Pressure required for a target lattice parameter a in Zr2HfNb2N5 (R3m)

Calculations with r2SCAN in VASP are used to find the pressure at which Zr2HfNb2N5 (R3m) has a lattice parameter a of 3.1609 Å, within 0.0030 Å. Runs are possible only at the following settings: 0, 4, 8, 12 and 16 GPa.

A first run is made at 12 GPa and gives 3.1430 Å. Because pressure usually shortens the lattice parameters, and the value so far is too low, the search was moved to 4 GPa. A value of 3.1698 Å was found. The last two runs, joined by a straight line, point to about 6.7 GPa. The nearest setting that can be used is 8 GPa, where 3.1560 Å is found. No setting gives a result within the tolerance. The target of 3.1609 Å lies between the results for the neighbouring settings 4 GPa and 8 GPa, but neither is close enough. The closest is 8 GPa, with 3.1560 Å. A straight line between the two results reaches 3.1609 Å at about 6.6 GPa.